The question is which biaxial strain in the (001) plane brings the volume per atom of AuSn2Pb2 (Ccc2) to 27.283 Å³, within 0.030 Å³. Each run uses r2SCAN in VASP. Runs can be made at -1, 0, +1 and +2 % and at no other settings.

Starting at 0 % gives 27.482 Å³.

So far the result is too high, and stretching a crystal usually gives it more volume. The search therefore moves to -1 %: 27.271 Å³. That is close enough to 27.283 Å³, within tolerance, so no further run is made.